We want a crystal with a minimum optical phonon frequency of 24 cm⁻¹, give or take 2 cm⁻¹, from a set of 12 crystals of space group Cm. Each candidate gets its own PBE calculation in the unnamed code. We have the volume per atom for all candidates from earlier calculations. They are listed here.

```
candidate   volume per atom (Å³)
Li4GeCS6                    20.4
GaIn5As6                    28.6
In4As2PN                    24.9
SiGe                        22.0
Ge3C                        17.7
Sc2Nb2AgAu                  19.3
InAlN2                      13.1
MgCdTe2                     35.4
Si7Ge4Sn                    22.6
Ga4SbAs2P                   24.5
Tl3AsSe2S                   31.1
Ga3InO6                     11.9
```

In earlier results for crystals of space group Cm, the minimum optical phonon frequency was mostly lower where the volume per atom was larger. This helps decide which candidate to try.

The first candidate is In4As2PN. Its minimum optical phonon frequency comes out at 40 cm⁻¹. That is too high, so next is a crystal with a larger volume per atom. This is Tl3AsSe2S, at 31.1 Å³, and it gives 24 cm⁻¹. Found it after two runs. The search ends.